### Finding the pressure that gives NbSO (Cmmm) the lattice parameter a we want

The question was at which pressure the lattice parameter a of NbSO (Cmmm) reaches 6.6430 Å, within 0.0080 Å. I answered it with PET-OMAD-S calculations in UPET. For the setting itself, the options are limited to 0, 3, 6 and 9 GPa.

The first run, at 0 GPa, gave 6.7070 Å. With the current value too high, and given that pressure usually shortens the lattice parameters, the sensible next step was 6 GPa. It produced 6.6243 Å. The results at 0 GPa and 6 GPa bracket the target, so 3 GPa came next. That gave 6.6643 Å. Neither of the adjacent settings 3 GPa and 6 GPa gets within the tolerance, although 6.6430 Å lies between what they give. The best of them is 6 GPa, with 6.6243 Å. By linear interpolation the target would be reached at about 4.6 GPa, which is not one of the available settings.

The table that follows lists the same runs again, in the order in which they were made.

```
pressure (GPa)   a (Å)
0               6.7070
6               6.6243
3               6.6643
```